This memo tracks a search on CrTe (NiAs type). The shear strain between [1-100] and [0001] is varied until the mean nearest-neighbour distance is 2.825 Å within 0.003 Å. All runs use PBE in GPAW 26.7.0. We can run at 0, +1.8, +3.6 and +5.4 % and at no other setting.

The first run is at 0 %. It gives 2.846 Å. The first run used a setting at the end of the range. Its result was too high. Only settings on one side remain. The next run uses +3.6 %. It gives 2.807 Å. The last two points, joined by a straight line, hit the target near +1.9 %. Next run: +1.8 %. Result: 2.826 Å. This falls within the tolerance, and the search is done.